# Screening films that contain antimony for a crystal with a given ionisation energy

We want to find, among 11 films that contain antimony, one whose ionisation energy is 4.79 eV to within 0.02 eV. Each candidate is calculated in turn with PBEsol in Quantum ESPRESSO.

The following table gives the band gap of the candidates, as found in earlier calculations.

```
candidate          crystal structure                    film  band gap (eV)
In2SbAs(010)                      Cm                   6.7 Å            0.2
Ga3SbAs2(010)                     Cc                   7.1 Å            0.8
Sb4Te5Se(010)                     Cm                   4.2 Å            1.2
AlSb(11-20)                 wurtzite                  10.9 Å            1.1
Al6SbAsP4(100)                     –  8 Å, Sb at the surface            1.1
In2SbP(110)                        –   9 Å, P at the surface            0.5
GaIn4Sb2P3(11-20)                R3m                   4.3 Å            1.5
Al2SbAs(110)                       –  8 Å, Sb at the surface            0.4
Al6SbAs3P2(10-10)               P31m                  18.1 Å            1.4
Ga5Sb3AsN(100)                     –   8 Å, N at the surface            0.7
Al3Sb2As(010)                   Imm2                  12.7 Å            0.6
```

For films that contain antimony, a larger band gap mostly goes with a higher ionisation energy, as earlier results show. We use this to choose among the candidates.

For GaIn4Sb2P3(11-20), the first candidate, the result is 5.21 eV.

The result is too high. Following the rule of thumb, we pick Ga3SbAs2(010), which has a smaller band gap of 0.8 eV, and obtain 4.80 eV.

This is the crystal that was sought, so the search ends here.